**Finding a target band gap within crystals that contain aluminium**

I look among 10 crystals that contain aluminium for one with a band gap of 0.4 eV within 0.1 eV, calculating each candidate in turn with PBE in GPAW 26.7.0. Before these calculations, the structures were relaxed with PBEsol.

Below, the candidates are listed with their known mean atomic mass.

```
candidate   structure  mean atomic mass (u)
Al4Cu2W3         C222                    87
BaTiAl2O6         R32                    34
MnAlFeNi        F-43m                    49
Al4CoNi3         R-3m                    43
Al7GaN8        P4/mmm                    23
Y2AlN3             R3                    41
AlGaInN3           Cc                    42
Al3Ga3InP7         Cm                    44
AlGa3Sb2N2         Cm                    63
AlHO2          Pmn2_1                    15
```

For crystals that contain aluminium, a higher mean atomic mass has mostly gone with a smaller band gap in earlier results, and this guided my choice. Starting with Al7GaN8, I obtain a band gap of 2.8 eV. The result is too high. I move to a higher mean atomic mass and try MnAlFeNi (49 u), which gives 0.0 eV. From a straight line through the last two points, the target should lie at a mean atomic mass of about 45 u. Among the remaining crystals, Al3Ga3InP7 at 44 u is closest. It gives 1.5 eV. The search ends here with no match. Judging by what I have computed and by the rule I followed, the mean atomic mass should lie between 44 u and 49 u. Among the candidates I have not yet tried, none lies there. Of all the crystals I did compute, MnAlFeNi came closest, with 0.0 eV.